Which biaxial strain in the (100) plane gives HfSn3O8 (Cmmm) a minimum direct gap of 1.95 eV, within 0.02 eV? Calculations with PBEsol in VASP 6.6.1 settle this. We pick the answer from -2.25, -1.5, -0.75 and 0 %, because those are the only settings we can run.

Starting at 0 %, we obtain 1.83 eV.
We begin at the edge of the range and get a value that is too low. This leaves one direction open, so we continue with −1.5 % and obtain 2.06 eV.
A straight line through the last two points meets the target at roughly −0.78 %. At −0.75 %, the nearest setting, we get 1.95 eV.
That hits the target. The search ends at −0.75 % with 1.95 eV, after three runs.